The target was a volume per atom of 23.97 Å³, within 0.40 Å³. The candidates were 12 crystals that contain lutetium. I calculated one at a time, with PBE in VASP.

These are the known mean atomic masses of the candidates:

| candidate | mean atomic mass (u) |
|---|---|
| KLuTeSe (Pmm2) | 105.2 |
| Lu4S5O (Cm) | 87.6 |
| Lu4Te3O3 (Cm) | 113.1 |
| La2LuAlO6 (P3m1) | 57.6 |
| La3LuO6 (Cm) | 68.8 |
| Lu2YN3 (Immm) | 80.1 |
| LaLuO3 (P-3m1) | 72.4 |
| LuHS (P4/nmm) | 69.3 |
| LuNiGe (Pnma) | 102.1 |
| Lu3Ni7B2 (P6_3/mmc) | 79.8 |
| LuGaAg2O4 (C2/m) | 65.6 |
| Lu6V6AlCu16 (I4/mmm) | 82.7 |

Earlier results for crystals that contain lutetium show that those with a higher mean atomic mass mostly have a larger volume per atom. I used that to pick the next candidate.

1. I started with LuGaAg2O4, which gave 14.16 Å³.
2. The result was below the target. So I went to a higher mean atomic mass and chose Lu4S5O (87.6 u). That gave 21.03 Å³.
3. The last two results, on a straight line, call for a mean atomic mass near 97.0 u. Among the remaining crystals, LuNiGe is closest with 102.1 u. Its result was 16.89 Å³.
4. With LuNiGe the result moved the wrong way. So mean atomic mass isn't the only factor. I continued from there. To bring the result up, Lu4Te3O3 is calculated next, with a higher mean atomic mass of 113.1 u. It gives 23.75 Å³.

That matches 23.97 Å³ within the tolerance. This is the one. It took four runs.